Which biaxial strain in the (100) plane gives Hf4CN2 (I-4m2) a mean nearest-neighbour distance of 2.2013 Å, allowing 0.0030 Å? The answer comes from calculations with PBEsol, run in VASP. Runs can only be done at -2.4, -1.6, -0.8 and 0 %. Nothing in between is available.

We start at 0 % and obtain 2.2200 Å. The value so far is too high. Since stretching a crystal usually moves its atoms apart, the next run moves to -0.8 %, which gives 2.2074 Å. Not far enough yet, so the search moves on to -1.6 %, which gives 2.1926 Å. Settings -1.6 % and -0.8 % are neighbours, and their results enclose 2.2013 Å. Both miss the tolerance. The best available choice is -0.8 %, giving 2.2074 Å, while a straight line between the two results crosses the target at about -1.13 %.